Here the task is to find the pressure that brings the lattice parameter c of Zr (hcp) to 5.154 Å, with a tolerance of 0.003 Å. The runs are done with PBE in CP2K. Runs are possible at 0, 1.5, 3 and 4.5 GPa, and at no other settings.

At 0 GPa I obtain 5.195 Å.

The value so far is too high. Since pressure usually shortens the lattice parameters, I move to 3 GPa, which gives 5.153 Å.

The result lies within the tolerance of the target, so I am done after two runs.

Interpolating between the runs, I would expect exactly 5.154 Å at about 2.93 GPa.